For 11 crystals that contain strontium, the shear modulus is calculated successively with PBE in VASP until one is found with a value of 85.7 GPa, within 3.0 GPa. The table below lists the mean nearest-neighbour distance of every candidate, taken from earlier calculations.

| candidate | structure | mean nearest-neighbour distance (Å) |
|---|---|---|
| Sr2HfPbO6 | Fm-3m | 2.25 |
| SrCaNCl | R3m | 2.65 |
| Sr2NF | R-3m | 2.64 |
| BaSrZr2O6 | Fm-3m | 2.28 |
| SrCdF4 | P4/mmm | 2.43 |
| BaSrHf2O6 | Fm-3m | 2.26 |
| CsSrI3 | cubic perovskite | 3.51 |
| SrIn2SbP | P6_3mc | 2.86 |
| BaSrF4 | R-3m | 2.57 |
| BaSrNb2O6 | Fm-3m | 2.22 |
| BaSrTi2O6 | Fm-3m | 2.16 |

Prior results for crystals that contain strontium suggest that the shear modulus is mostly lower where the mean nearest-neighbour distance is larger, and the search makes use of this relation.

1. The first calculation concerns SrIn2SbP and yields a shear modulus of 24.3 GPa.
2. Since the value falls short of the target, the search turns to a crystal with a smaller mean nearest-neighbour distance, namely BaSrNb2O6 (2.22 Å). The result is 85.7 GPa.

This crystal is therefore the one sought, and the search concludes.